The question is at which biaxial strain in the (100) plane the density of Mg3ZnO4 (Pmmm) reaches 4.52 g/cm³, within 0.01 g/cm³. I answered it with rigid-ion Morse calculations in LAMMPS. Runs are possible only at -1, 0, +1 and +2 %.

Run one, at 0 %: 4.46 g/cm³. The value so far is too low. Since stretching a crystal usually lowers its density, the next run was -1 %, which gave 4.52 g/cm³. The result is within the tolerance. The search is finished after two runs.